**Choosing the biaxial strain in the (001) plane for a wanted band gap of MgSiO3 (Pbcn)**

The band gap of MgSiO3 (Pbcn) should come to 4.912 eV, within 0.020 eV. Runs with LDA in Quantum ESPRESSO search for the biaxial strain in the (001) plane that gives it. Settings are limited to -2.4, -1.2, 0, +1.2 and +2.4 %.

Starting at 0 % gives 4.794 eV.

This is below the target. With a single run the direction is unclear, so -2.4 % is tried next: 4.992 eV.

The linear estimate from the last two runs is about -1.4 %, so the next run is at -1.2 %, the nearest setting: 4.900 eV.

The result is within tolerance, which ends the search after three runs.